The question is at which compressive stress along z the band gap of CdSiP2 (chalcopyrite) reaches 1.54 eV, within 0.01 eV. We answer it with PBE calculations in the unnamed code. For this question, the choice is limited to -2, -1, 0 and 0.5 GPa, since those are the only settings at which runs are possible.

Run 1 is at 0.5 GPa and yields 1.36 eV.

We began at the edge of the range of settings, and the value fell short. The search can only continue on the remaining side, and the next candidate is −1 GPa, giving 1.54 eV. This is acceptably close to the target of 1.54 eV, so the search is complete.